The question is which thickness of a film with (11-20) faces gives NaBiS2 (R-3m) a surface energy of 0.524 J/m², with a tolerance of 0.009 J/m². PBEsol calculations in VASP settle it. The available settings are 4, 8, 12 and 16.1 Å. No other setting can be run.

Starting at 4 Å, the result is 0.326 J/m². The search began at the limit of the available settings, and the result there was too low. With only one direction left open, the next run took 8 Å and returned 0.454 J/m². The step helped but fell short. Further on, at 16.1 Å, the result is 0.525 J/m². This is within the tolerance. The search is complete after three runs.